## On the choice of pressure that gives SiGeO4 (Fmmm) a desired band gap

For SiGeO4 (Fmmm), the aim is to find the pressure at which the band gap comes to 4.3 eV within 0.1 eV. Calculations with PBE, carried out in VASP, settle the matter. The search is confined to the settings 0, 3, 6 and 12 GPa, since these are the only ones at which a run can be made.

Starting at 0 GPa, one obtains 3.5 eV.

Since the first run used a boundary setting and fell short of the target, there was no choice about the direction in which to proceed. The following run, with 3 GPa, gave 3.8 eV.

On a linear estimate based on the last two runs the target lies at roughly 8.0 GPa. Of the settings available, 6 GPa comes closest, and there the result is 4.0 eV.

A linear estimate from the last two results places the target at about 10.5 GPa, so the next run is made at 12 GPa, the closest setting available, and gives 4.3 eV.

With this value inside the tolerance, the search comes to an end.